## Determination of the biaxial strain in the (0001) plane at which HfSiC2 (P6_3mc) attains a given band gap

Calculations with PBE in VASP are used to determine the biaxial strain in the (0001) plane at which the band gap of HfSiC2 (P6_3mc) equals 1.02 eV, within 0.01 eV. Only a limited set of settings is available for the calculations, namely -0.8, 0, +0.8 and +1.6 %.

At 0 %, the calculation yields 1.06 eV.

This is too high, and from a single run the direction of the next step cannot be known. A second run is therefore made at −0.8 %, giving 1.02 eV. This is within the tolerance, and the search is ended.